Here is the question. Which of these 14 crystals that contain antimony has a Debye temperature of 252 K, within 10 K? We calculate the Debye temperature one candidate at a time, with PBEsol in VASP.

One thing is known in advance: the mean atomic mass. This table gives it for each candidate.

| candidate | mean atomic mass (u) |
|---|---|
| GaB2SbP2 (P3m1) | 45.84 |
| GaAlSb2 (P2/m) | 85.06 |
| AlInSbP (P-4m2) | 73.63 |
| Al6Sb3As2P (P3m1) | 59.00 |
| CaMgCdSb2 (P3m1) | 84.06 |
| Na3SbTe4 (I-43m) | 87.64 |
| ScNiSb (half-Heusler) | 75.14 |
| Zr2AlSb3 (P-4m2) | 95.79 |
| KZnSb (P4/nmm) | 75.41 |
| TaSbO5 (P2/m) | 54.67 |
| VNiSb (half-Heusler) | 77.13 |
| Li3Sb (Fm-3m) | 35.65 |
| Ga4SbP3 (P6_3mc) | 61.70 |
| Ga2Sb2As3P (Pm) | 79.84 |

Here is a rule of thumb for crystals that contain antimony. When the mean atomic mass is higher, the Debye temperature is mostly lower. Earlier results support this, and we use it to choose.

The search begins with Na3SbTe4. Its Debye temperature is 117 K. The result is too low, so the next mean atomic mass should be lower. Ga4SbP3 has 61.70 u. It gives 367 K. Fit a line through the two latest results. It suggests a mean atomic mass of roughly 73.63 u. Among the rest, AlInSbP is closest with 73.63 u. That gives 283 K. Draw a straight line through the last two results. It puts the target at a mean atomic mass of about 78.03 u. Of the crystals left, VNiSb comes nearest, at 77.13 u. It gives 340 K. With VNiSb, we got further from the target. The rule of thumb did not hold here. The mean atomic mass clearly is not the whole story. To bring the result down, GaAlSb2 is calculated next, with a higher mean atomic mass of 85.06 u. It gives 251 K. This is close enough to 252 K. So this crystal is the one we wanted.